# Ba3SrTa2O9 (P6_3/mmc): mean nearest-neighbour distance against biaxial strain in the (10-10) plane

The workflow varies the biaxial strain in the (10-10) plane for Ba3SrTa2O9 (P6_3/mmc). It stops when the calculated mean nearest-neighbour distance is within 0.001 Å of 2.144 Å. All runs use PBEsol in VASP. Calculations are restricted to the settings -2.4, -1.6, -0.8 and 0 %.

The first run is at 0 %. It gives 2.155 Å. The current value is too high. It is known that stretching a crystal usually moves its atoms apart. The search therefore moves to -0.8 %, which gives 2.149 Å. A straight line through the last two runs reaches the target at about -1.47 %. The nearest available setting is -1.6 %. The run at -1.6 % gives 2.144 Å. The result is close enough to the target. The search finishes after three runs.